Out of 9 crystals that contain germanium, we want the one with a minimum direct gap of 3.144 eV within 0.100 eV. The minimum direct gap comes from r2SCAN calculations in GPAW, done candidate by candidate. Keep in mind that the geometries were taken from an r2SCAN+D3(BJ) relaxation done beforehand. We have the mean atomic mass for all candidates in hand. Here it is.

| candidate | mean atomic mass (u) |
|---|---|
| GeSn3Se8 (P-3m1) | 88.4 |
| GeSnS4 (I4_1/a) | 53.3 |
| GeSnS4 (P3m1) | 53.3 |
| GeSeS (P3m1) | 61.2 |
| GePbP2 (P3m1) | 85.4 |
| GeC (P6_3/mmc) | 42.3 |
| GeSnSe3S (P3m1) | 76.7 |
| GeSnSe4 (P-3m1) | 84.5 |
| Ge2H2O3 (R-3) | 27.9 |

To pick candidates we lean on earlier results for crystals that contain germanium: those with a higher mean atomic mass mostly have a smaller minimum direct gap. Our first calculation is for GeSnSe4: 0.684 eV. Below target, so we go to GeC, whose mean atomic mass is lower at 42.3 u. Result: 1.577 eV. That is too low, so next we take a crystal with a lower mean atomic mass: Ge2H2O3, whose mean atomic mass is 27.9 u. It gives 5.239 eV. No crystal was found in this search. The rule we followed, read together with the values calculated so far, puts the mean atomic mass of the wanted crystal between 27.9 u and 42.3 u. We have no untried candidate in that interval, so the search stops. Of everything computed, GeC came nearest, with 1.577 eV.